We look for a crystal among 14 films with (100) faces whose ionisation energy is 4.974 eV, to within 0.200 eV. Each candidate is calculated separately with PBE0@PBE, using GPAW 26.7.0. We took the crystal structures from an earlier relaxation with PBE. The table below lists the band gap of each candidate, known from earlier calculations.

| candidate | crystal structure | film | band gap (eV) |
|---|---|---|---|
| SnO2(100) | – | 7 Å, O at the surface | 3.55 |
| RuGeS(100) | Pmn2_1 | 7.4 Å | 0.43 |
| NbSi2BiO8(100) | I-4m2 | 3.4 Å | 3.80 |
| MgZnO2(100) | Pmn2_1 | 9.9 Å | 4.55 |
| BaBrCl(100) | P4/nmm | 7.4 Å | 6.67 |
| HfO2(100) | Pca2_1 | 7.9 Å | 6.62 |
| CaPbO2(100) | Pmma | 4.9 Å | 3.78 |
| AlGa4P5(100) | – | 9 Å, Ga at the surface | 2.54 |
| Al2SeS(100) | Pmn2_1 | 11.2 Å | 2.61 |
| SrCaH4(100) | Pmn2_1 | 7.5 Å | 4.84 |
| KLaPdO3(100) | C2/m | 13.0 Å | 2.82 |
| CaCdF4(100) | Pmmn | 5.8 Å | 6.50 |
| Al2BN3(100) | Cmc2_1 | 8.9 Å | 4.60 |
| Al3Ga2As5(100) | Imm2 | 6.1 Å | 1.54 |

Previous results for films with (100) faces suggest a rule we can use here: a larger band gap mostly comes with a higher ionisation energy. We pick candidates accordingly.

1. For MgZnO2(100), the first candidate, the ionisation energy is 7.639 eV.
2. We are above the target and go to a smaller band gap: the calculation for Al3Ga2As5(100), with a band gap of 1.54 eV, yields 5.978 eV.
3. The value exceeds the target. A candidate with a smaller band gap is RuGeS(100) (0.43 eV), and its result is 4.865 eV.

That meets the target of 4.974 eV, so the search stops with this crystal.